This section searches 8 crystals of space group Ccce for a maximum zone-centre phonon frequency without LO shift of 337 cm⁻¹ within 8 cm⁻¹. Each candidate is calculated in turn with PET-OMat-S in UPET. The following table shows the mean nearest-neighbour distance of each candidate, taken from earlier calculations.

```
candidate  mean nearest-neighbour distance (Å)
CuSn4                                     2.79
PdSb4                                     2.84
Al4Cu                                     2.47
AuSi4                                     2.46
In4Ni                                     2.70
Mg4Pd                                     2.66
Al4Pt                                     2.54
Al4Pd                                     2.55
```

Earlier results establish a rule that holds for crystals of space group Ccce: as the mean nearest-neighbour distance rises, the maximum zone-centre phonon frequency without LO shift mostly falls. This rule steers the search. The first candidate is Mg4Pd, and its maximum zone-centre phonon frequency without LO shift comes out as 257 cm⁻¹. Since the result is too low, the next candidate has a smaller mean nearest-neighbour distance. We choose Al4Pt (2.54 Å) and obtain 339 cm⁻¹. With this value within the tolerance, the search has found its crystal after two runs.